Calculations with PBEsol (SIESTA) were used to establish which strain along [1-100] under uniaxial stress brings the volume per atom of Mg2ZnO3 (P-6m2) to 11.239 Å³, with a tolerance of 0.004 Å³. At -1.2, 0, +1.2 and +2.4 %, and at no other setting, runs could be performed.

At +1.2 %, the initial value is 11.301 Å³.
So far the result is too high, and stretching a crystal usually gives it more volume. The search therefore moves to -1.2 %, where the value is 11.240 Å³.
This lies within the tolerance, so the search ends here.